Using FLEUR at the revPBE level, we search for the share of Ni replaced by Fe that brings the maximum atomic spin moment of MnCoNi6 (P4/mmm) to 3.3 μB within 0.1 μB. Prior to these calculations, the geometries were relaxed using PBE. Runs are available at 0, 16.7, 50 and 83.3 % and at no intermediate values.

Starting from 83.3 %, the result is 2.6 μB. With the first run at an extreme setting falling short of the target, the search continues only toward the remaining side. At 50 %, the value is 2.8 μB. Still short of the target after a step in the right direction, the search continues at 16.7 %, yielding 3.0 μB. The last step went the right way but not far enough, so 0 % is next. It gives 3.3 μB. This value is within the tolerance, and the search stops here after four runs.